At which share of Mn replaced by Mg does the density of states near the Fermi level of MnNi2Sn (Heusler) come to 0.63 states/eV per atom, within 0.01 states/eV per atom? I tried to answer this with PBE calculations in CP2K. The settings available to me were limited to 0, 25, 50 and 100 %.

I started at 50 % and got 0.58 states/eV per atom. Since the value is too low and one run cannot show the direction, I added a run at 0 %. It gives 0.65 states/eV per atom. By a straight line through the last two points, the target should lie around 14 %. At 25 %, the nearest setting, the result is 0.60 states/eV per atom. So the target of 0.63 states/eV per atom cannot be hit with the settings on offer. It lies between the results for the neighbours 0 % and 25 %, neither within the tolerance. The best of the two is 0 %, with 0.65 states/eV per atom. If the value changed in a straight line between them, it would reach the target at about 10 %.

For completeness, here are all the runs described above, in the order I made them.

```
share replaced (%)  DOS within 0.4 eV of the Fermi level (states/eV per atom)
50                                                                       0.58
0                                                                        0.65
25                                                                       0.60
```